# Pressure as a control on the density of Hf5MoC4 (P-3m1)

For Hf5MoC4 (P-3m1), the goal is a density of 11.798 g/cm³ within 0.030 g/cm³, and the pressure that gives it is sought through PET-OMat-S calculations in UPET 0.3.1. Runs are possible at 0, 2, 4, 6 and 8 GPa only, so the answer has to be one of these settings.

The search begins at 0 GPa, with a result of 11.642 g/cm³. The value so far is too low. Since pressure raises the density, the next setting is 4 GPa, which gives 11.929 g/cm³. Drawing a straight line through the last two results puts the target at about 2.2 GPa. Of the available settings, 2 GPa is nearest, and it gives 11.789 g/cm³. Here the target of 11.798 g/cm³ is met within the tolerance, after three runs in total.